### Search over biaxial strain in the (0001) plane for a target density in AlBiO3 (R3c)

The aim is to determine the biaxial strain in the (0001) plane for which AlBiO3 (R3c) attains a density of 8.50 g/cm³, within a tolerance of 0.02 g/cm³. The calculations are carried out in GPAW with PBEsol. Calculations are available only at the following settings: -3, -2, -1 and 0 %.

At −2 %, the initial calculation yields 8.77 g/cm³.

So far the result is too high. It is known that stretching a crystal usually lowers its density. The search therefore moves to 0 %, which yields 8.51 g/cm³. The result is within the tolerance, so no further run is needed. In total, two runs were made.